Choice of biaxial strain in the (001) plane for a target density of Pb4Te2SeS (Pmm2)

The aim is to find the biaxial strain in the (001) plane at which the density of Pb4Te2SeS (Pmm2) reaches 7.679 g/cm³, within 0.010 g/cm³. Calculations with PET-MAD-S 1.6 in UPET are used. Runs can be made at -1.6, -0.8, 0, +0.8 and +1.6 % and at no other settings.

A first run at 0 % gives 7.827 g/cm³. The value so far is too high. Since stretching a crystal usually lowers its density, the next setting is +0.8 %, which gives 7.756 g/cm³. A straight line through the last two runs reaches the target at about +1.67 %. The nearest available setting, +1.6 %, gives 7.682 g/cm³. This lies within the tolerance, and the search is complete.